**Matching a target minimum direct gap among crystals that contain arsenic**

This search uses LDA in CP2K 2026.2 to calculate the minimum direct gap of 11 crystals that contain arsenic, one at a time, until one comes to 1.288 eV within 0.040 eV.

Each candidate's volume per atom is available from earlier work, summarised here:

| candidate | structure | volume per atom (Å³) |
|---|---|---|
| NaMgAs | P4/nmm | 22.1 |
| Al2Ga2As3P | R3m | 21.7 |
| Ga4AsP3 | Pmm2 | 20.3 |
| GaBAs2 | I-42d | 17.2 |
| TiCoAs | half-Heusler | 13.8 |
| HgAs2O6 | P-31m | 11.3 |
| GaInAsP | P3m1 | 23.5 |
| AlGaSbAs | R3m | 25.3 |
| Ga3AlAs4 | P-43m | 22.2 |
| MgSiAsP | I2_12_12_1 | 21.6 |
| MgSnAsP | I2_12_12_1 | 25.4 |

For crystals that contain arsenic, earlier data suggest the volume per atom and the minimum direct gap mostly move in opposite directions: a larger volume per atom usually means a smaller minimum direct gap. This steers the search.

Candidate one is MgSnAsP, and it gives 0.987 eV.

Too low, so the next pick has a smaller volume per atom. That is Ga3AlAs4, at 22.2 Å³, and it comes out at 0.780 eV.

Here the rule of thumb fails: Ga3AlAs4 lands further from the target. Volume per atom is clearly only part of the picture. The search continues. Since the value falls short, we turn to Ga4AsP3, with a smaller volume per atom of 20.3 Å³. The result is 1.312 eV.

That is a match, which ends the search after three runs.